Tuning the Fermi velocity of Mg (hcp) by biaxial strain in the (11-20) plane

The aim is to find the biaxial strain in the (11-20) plane at which the Fermi velocity of Mg (hcp) reaches 9.53 ×10⁵ m/s, within 0.02 ×10⁵ m/s. Calculations with vdW-DF-cx in SIESTA 5.4.2 are used to answer this. Because the runs were restricted to -2.4, -1.6, -0.8 and 0 %, intermediate settings are not considered here.

The first run, at 0 %, gives 10.03 ×10⁵ m/s.

Because the opening run at the extreme end of the range already produced a value above the target, the search could move in one direction only. At -0.8 % the result was 9.83 ×10⁵ m/s.

Although the last step went the right way, it fell short, so the next run is made further on at -1.6 %. It yields 9.65 ×10⁵ m/s.

Drawing a straight line through the two most recent results puts the target near -2.13 %. The closest setting that can be used, -2.4 %, yields 9.54 ×10⁵ m/s.

In total four runs were needed, as this result falls within the tolerance.